I looked for the pressure that brings the mean nearest-neighbour distance of SrZnOsO4 (I4mm) to 1.9811 Å, within 0.0010 Å, using PBEsol in VASP and trying one setting after another. I should add that I can only run the calculations at 0, 1.5, 3 and 6 GPa and at nothing in between.

The first run, at 3 GPa, gave 1.9759 Å. The value so far was too low, and since pressure usually brings the atoms closer together, the next setting had to lie on the side that corrects this. I chose 0 GPa, which gave 1.9876 Å.

A straight line through the last two runs reaches the target at about 1.7 GPa, and the nearest setting available is 1.5 GPa, which gave 1.9815 Å. Since this lies within the tolerance, the search was complete after three runs.

Here are all the runs I just described, in the order I made them:

| pressure (GPa) | mean nearest-neighbour distance (Å) |
|---|---|
| 3 | 1.9759 |
| 0 | 1.9876 |
| 1.5 | 1.9815 |